Finding the biaxial strain in the (001) plane that gives Al3InP4 (P-43m) the volume per atom I want

The aim is to locate the biaxial strain in the (001) plane for which the volume per atom of Al3InP4 (P-43m) comes to 21.67 Å³ within 0.02 Å³, using PBEsol in VASP. The choice is restricted to -0.5, 0, +0.5 and +1 %, since those are the only settings at which runs can be made.

Starting at 0 %, the calculation yields 21.57 Å³. Because stretching a crystal usually gives it more volume, a result that is too low points toward +1 %. Running that setting gives 21.76 Å³. A linear estimate from the last two results points to roughly +0.53 %. Running at +0.5 %, the nearest setting to that, gives 21.67 Å³. That is within the tolerance of the target, so the search stops here.